The pressure at which NiSi2 (fluorite) has a Fermi velocity of 7.093 ×10⁵ m/s (tolerance 0.020 ×10⁵ m/s) is determined from a series of r2SCAN calculations with Quantum ESPRESSO 7.5. All structures had been relaxed with PBE before these calculations. Calculations are available only at 0, 4, 8 and 12 GPa.

An initial calculation at 0 GPa gives 7.386 ×10⁵ m/s. The value from the first run, taken at the outermost setting, was too high. This left one side of the range open, and 8 GPa was tried next, with the result 7.097 ×10⁵ m/s. This is within the tolerance of the target, and the search ends.